Finding the pressure that gives ZrTi2TaSi4 (Pmmm) a target density

Here we search for the pressure that brings the density of ZrTi2TaSi4 (Pmmm) to 6.468 g/cm³ within 0.020 g/cm³, using PET-OMat-S in UPET. Our choice is restricted to 0, 2, 4, 6 and 8 GPa, because these are the only settings at which a run can be done.

We start at 6 GPa and obtain 6.519 g/cm³. The current value is too high, and since pressure raises the density, we choose 4 GPa for the next run. It yields 6.466 g/cm³. With this, we are within the tolerance of the target, and no further runs are needed. If we interpolate between the runs, the value of exactly 6.468 g/cm³ falls at about 4.08 GPa.